Finding the biaxial strain in the (001) plane at which CdCu2SnO4 (C2/m) reaches a given minimum direct gap

In this exercise we look for the biaxial strain in the (001) plane at which CdCu2SnO4 (C2/m) has a minimum direct gap of 0.863 eV, within 0.020 eV. The calculations are done with SCAN in VASP 6.6.1. We start from structures that had already been relaxed with PBEsol. We are restricted to the settings -2, -1, 0, +1 and +2 %, and no other runs can be performed.

The first run, at 0 %, gives 0.684 eV. This is too low, and a single run does not tell us which way to go, so we make a second run at -1 %. It gives 0.771 eV. From a linear estimate through the last two runs, the target should lie near -2.1 %. The closest setting on offer is -2 %, which gives 0.852 eV. Since this is close enough to the target of 0.863 eV, no further runs are needed.